I searched 15 crystals that contain indium for an effective electron mass of 0.173 mₑ, with a tolerance of 0.010 mₑ, calculating one candidate at a time with PBEsol in VASP 6.6.1.

Earlier calculations give the minimum direct gap of each candidate, listed in the table below.

```
candidate   structure  minimum direct gap (eV)
In3BiO6            R3                    2.287
LiInO2       P4_12_12                    1.722
Sc5Al2InN8      I-4m2                    2.329
MgIn2Se2S2         C2                    1.479
AlIn2BN4          I-4                    1.485
AlInS3           C2/m                    1.007
AlIn2As2P          Cm                    0.612
Y2Sc2InN5        Immm                    0.588
Y2GaInO6        P-6m2                    2.614
ScInO3           C2/m                    2.938
In2HgS4           I-4                    1.065
ScIn2BiO6       P-3m1                    2.081
In2CdS4           I-4                    1.458
ScInAg2S4      P222_1                    1.313
InBiO3            R32                    1.671
```

Among crystals that contain indium, a larger minimum direct gap has mostly gone with a larger effective electron mass in earlier results. I relied on that when picking candidates. I began with AlIn2BN4. Its effective electron mass comes out at 0.208 mₑ. Since the value is too high, the next choice is In2CdS4, whose minimum direct gap is smaller at 1.458 eV. The result is 0.177 mₑ. So this crystal is the answer, after two runs.